To settle which strain along [001] under uniaxial stress yields a mean nearest-neighbour distance of 2.1036 Å for Ta5NbC2N4 (Cm), within 0.0009 Å, a series of PBE calculations was run in VASP 6.6.1. Because runs can only be performed at -1.5, 0, +1.5 and +3 %, the question comes down to choosing among these settings.

The first run, at 0 %, gives 2.1014 Å.

So far the result is too low. Physics offers a guide here: stretching a crystal usually moves its atoms apart. Following that hint, the next run uses +1.5 % and yields 2.1060 Å. Settings 0 % and +1.5 % sit next to each other in the available range, and the target of 2.1036 Å falls between their results. Neither is close enough to count, however. The best that can be offered is 0 %, which gives 2.1014 Å, together with a linear estimate of about +0.7 % for where the target would be reached.